## Strain along [100] under uniaxial stress as a means of setting the uniaxial stress of Li2ZnSnS4 (I-42m)

The following runs, performed with PBE in ABINIT, seek the strain along [100] under uniaxial stress that brings the uniaxial stress of Li2ZnSnS4 (I-42m) to -0.20 GPa, with a tolerance of 0.04 GPa. Calculations are available only at the following settings: -1.5, -0.75, +0.75 and +1.5 %.

Starting at +0.75 %, the value obtained is 0.25 GPa.

So far the result is too high. It is known that more stretching needs more tensile stress. The search therefore moves to -0.75 %, which yields -0.21 GPa.

This is close enough to the target of -0.20 GPa to satisfy the tolerance. The search therefore ends, having required two runs.

By interpolation between the results, the setting for exactly -0.20 GPa is estimated at about -0.717 %.